Screening crystals of space group F-43m by maximum atomic spin moment

Among 13 crystals of space group F-43m, we seek one whose maximum atomic spin moment is 6.86 μB, to within 0.20 μB. Runs in VASP 6.6.1 with PBE+U give the maximum atomic spin moment candidate by candidate. The volume per atom of each candidate is known from earlier calculations and appears below.

```
candidate,volume per atom (Å³)
Gd4ZnPt,26.97
ZnNi5O8,10.21
Mn4ZnCoO8,11.25
ZnCr4CuO8,10.86
Eu5Ni6Sn14Pb4,24.81
CaMnCo4O8,10.52
Ni4GeSnO8,10.89
NiAg4F7,18.29
FeCu4F7,15.23
CdCo5O8,10.21
Tl4FeF7,25.00
Gd4MgRh,28.24
Li4CrF7,12.23
```

Earlier results on crystals of space group F-43m guide the selection. Where the volume per atom is larger, the maximum atomic spin moment is mostly larger as well.

The first candidate is ZnNi5O8, with a maximum atomic spin moment of 2.01 μB. That is too low, so the next candidate has a larger volume per atom: Gd4MgRh, at 28.24 Å³. It gives 7.07 μB. From a straight line through the last two points, the target falls at a volume per atom of about 27.49 Å³. We take Gd4ZnPt (26.97 Å³), the nearest one left, and get 7.05 μB. This crystal meets the target of 6.86 μB. The search ends after three runs.